Finding the strain along [100] under uniaxial stress at which Sn3Pb4Te7 (C2/m) reaches a target density

I ask at which strain along [100] under uniaxial stress the density of Sn3Pb4Te7 (C2/m) reaches 7.02 g/cm³, within 0.01 g/cm³, and answer this with PBE calculations in VASP. Only the settings 0, +1, +2 and +3 % could be computed, so the answer has to be chosen from among them.

My first run, at 0 %, gives 7.18 g/cm³. At this point my result was too high. It is known that stretching a crystal usually lowers its density, so the next setting I chose was +1 %, and it yielded 7.12 g/cm³. The last two runs, joined by a straight line, put the target at roughly +2.7 %. At +3 %, the nearest available setting, I find 7.02 g/cm³. This is close enough to 7.02 g/cm³ to meet the tolerance, and I stopped there.